Here I determine, with PBEsol calculations in GPAW, the biaxial strain in the (001) plane at which PdPtSiGe (Pm) has a volume per atom of 15.12 Å³ within 0.03 Å³. Only the settings -2, -1, 0, +1 and +2 % can be calculated here.

My first run is at -1 % and yields 15.26 Å³. The value so far is too high. Since stretching a crystal usually gives it more volume, I moved to -2 %, which gave 15.12 Å³. That is close enough to the target of 15.12 Å³, and the search ends here.